Using PBE in SIESTA 5.4.2, we looked for the thickness of a film with (11-20) faces at which the surface energy of ZnSiN2 (P3m1) equals 1.453 J/m² to within 0.020 J/m². Only the settings 4.6, 6.1, 7.7 and 9.2 Å are available for runs, so the search is limited to these.

The first run, at 6.1 Å, gives 1.180 J/m². This is too low, and a single run does not tell us which way to go, so a second run is made at 9.2 Å. It gives 1.094 J/m². The last step went the wrong way, so the next run is on the other side, at 4.6 Å. It gives 1.440 J/m². This meets the tolerance, and the search is finished.

Taken together, the calculations above make up the following sequence of runs.

| thickness (Å) | surface energy (J/m²) |
|---|---|
| 6.1 | 1.180 |
| 9.2 | 1.094 |
| 4.6 | 1.440 |